This part of the work searches over biaxial strain in the (100) plane for Ca2Pd2Ge (Fdd2) until its density matches 5.751 g/cm³ to within 0.004 g/cm³, using PBEsol calculations in GPAW. The available settings are -0.5, 0, +0.5 and +1 %, and nothing in between can be run.

Starting from 0 %, we get 5.780 g/cm³. So far the result is too high. Since stretching a crystal usually lowers its density, we moved to +1 % next, and that gave 5.722 g/cm³. Drawing a straight line through the last two results puts the target near +0.50 %. We ran the closest available setting, +0.5 %, and got 5.751 g/cm³. We are now within the tolerance of the target, so no further runs are needed. In total the search took three runs.